Which of 16 crystals that contain hafnium has a volume per atom of 14.51 Å³, within 0.40 Å³? We calculate the volume per atom with PET-OMat-S in UPET, one candidate at a time. For every candidate the mean atomic mass is already known. The table gives it.

```
candidate,mean atomic mass (u)
HfPtSi2 (Pmma),107.44
ZrHf2TiSi4 (Pmmm),76.05
Hf3Ta3Al6C10 (P-3m1),61.83
HfCrAlC (P6_3mc),67.37
HfCr4C5 (R-3m),44.65
CaHfMoO6 (P312),45.61
Hf3Ti2CrN6 (Pm),63.94
HfNbSi2 (R-3m),81.89
Hf3Nb3SnSb (R3),131.83
Ba2HfGeO6 (P4/mmm),62.18
Hf3Zn2Ga3Co (P-6),103.81
Y2Zr3Hf2Ti (Fmm2),107.04
Zr2HfS6 (Immm),61.48
HfTiAg3 (P4mm),109.99
ZrHfNb2Si4 (Pmmm),70.98
Hf3NbFe8 (P3m1),89.59
```

Among crystals that contain hafnium, a higher mean atomic mass mostly goes with a larger volume per atom, as earlier results show. The search uses this relation to choose its candidates.

The search starts with Hf3Nb3SnSb. Its volume per atom is 20.24 Å³.

We are above the target and move to Hf3NbFe8, whose mean atomic mass of 89.59 u is lower. This gives 13.72 Å³.

The last two results, joined by a straight line, point to a mean atomic mass of about 94.71 u. Of the candidates left, Hf3Zn2Ga3Co (103.81 u) comes closest, and its calculation returns 16.63 Å³.

After three runs, the search ends without a match. The results so far, together with the rule that guides the search, place the wanted crystal at a mean atomic mass between 89.59 u and 103.81 u, but none of the untried candidates falls in that range. The closest result belongs to Hf3NbFe8, at 13.72 Å³.